# Which pressure gives PtS (P4_2/mmc) the wanted volume per atom

For PtS (P4_2/mmc), we look for the pressure at which the volume per atom equals 17.57 Å³ to within 0.07 Å³. Each run uses TPSS in VASP 6.6.1. Only the settings 0, 2.5, 5, 7.5 and 10 GPa can be computed, and the search is restricted to them.

Starting from 0 GPa, the calculation returns 18.93 Å³.
Setting 2.5 GPa is tried next and gives 18.56 Å³. The choice follows from the last result being too high, since pressure lowers the volume per atom.
From the last two runs, a linear estimate gives 9.2 GPa. At 10 GPa, the closest available setting, the result is 17.62 Å³.
That meets the target of 17.57 Å³ within the tolerance. The search ends after three runs.